### How a crystal with a target mean nearest-neighbour distance is picked out from crystals that contain yttrium

The question is which of 13 crystals that contain yttrium has a mean nearest-neighbour distance of 2.33 Å, within 0.04 Å. It is answered by calculating the mean nearest-neighbour distance of the candidates one by one, with r2SCAN in VASP 6.6.1. For all candidates, the mean atomic mass is known in advance. It is given in the table below.

```
candidate	structure	mean atomic mass (u)
Y3Ga4N7	C2/m	46.0
YSc2AlN4	Cmmm	32.7
NaYO2	P6_3/mmc	36.0
YScIn2N4	Pmm2	52.4
YAl	CsCl type	57.9
Y2B	R-3m	62.9
YOF	half-Heusler	41.3
YSc5N6	P-3m1	33.1
Y3In2BN6	P4mm	49.3
Y3H5C	P-62m	31.5
Y2ScAlN4	P2/m	38.2
YZr3	Cu3Au type	90.6
YGa5Co	P4/mmm	70.9
```

Among crystals that contain yttrium, a higher mean atomic mass has mostly been found together with a larger mean nearest-neighbour distance in earlier results. The search is guided by this rule.

A value of 3.12 Å is obtained for YAl, the first candidate.

This result is too high, so a crystal with a lower mean atomic mass is chosen next: Y3H5C, whose mean atomic mass is 31.5 u. It gives 2.23 Å.

A linear estimate from the last two results gives a mean atomic mass of about 34.5 u for the target. Among those left, YSc5N6 is nearest with 33.1 u. It gives 2.28 Å.

A higher mean atomic mass should bring the value up, so Y2ScAlN4 is chosen, with 38.2 u. Its result is 2.26 Å.

For Y2ScAlN4, the result moved away from the target rather than towards it. It can be seen that mean atomic mass is not the only thing that matters. The search is therefore carried on. A higher mean atomic mass should bring the value up, so YOF is chosen, with 41.3 u. Its result is 2.33 Å.

The crystal that was sought has thus been found.